Calculations with LDA in Quantum ESPRESSO were used to determine the biaxial strain in the (010) plane at which Cs2HgCl4 (P2_1) attains a band gap of 2.82 eV, within 0.01 eV. The crystal structures used here had previously been relaxed with PBEsol. Only the settings -1.6, -0.8, 0, +0.8 and +1.6 % are accessible in the present set of runs.

Our initial setting of 0 % gives 2.74 eV. Being too low, the result alone does not indicate the way to go, so we tried +1.6 % next and obtained 2.69 eV. From a straight line through the two most recent points, the target lies at roughly −2.56 %. At −1.6 %, the closest setting available, we obtain 2.81 eV. Since this result is within the tolerance, no further runs were needed. In total, the search took three runs.